Among 11 crystals of four elements, we look for one with a band gap of 2.681 eV, to within 0.200 eV. Each candidate is calculated in turn, with SCAN in VASP 6.6.1. For the structures, we relied on a prior relaxation with PBEsol. Here are the candidates with their known mean atomic mass:

| candidate | mean atomic mass (u) |
|---|---|
| ScAlMgO4 (R3m) | 23 |
| Si2Ge3SnN8 (Pm) | 36 |
| ScTlSeS (P2/m) | 90 |
| Si3Ge3PbC (Pmm2) | 65 |
| Rb2InAgCl6 (Fm-3m) | 61 |
| SrHfCO (P3m1) | 74 |
| CaTa2SnO7 (Imma) | 58 |
| CaLi2SiO4 (I-42m) | 18 |
| Mg2TiGeO6 (R3) | 27 |
| Na2ZnGeO4 (C222_1) | 31 |
| Nb2RuWC4 (Pmm2) | 65 |

For crystals of four elements, earlier results suggest a simple rule: a higher mean atomic mass mostly means a smaller band gap. We follow it here.

The first candidate, CaTa2SnO7, comes out at 1.166 eV.

The value is too low. Going to a lower mean atomic mass, the next candidate is Si2Ge3SnN8 at 36 u, giving 2.606 eV.

That is within the tolerance, so the search is over.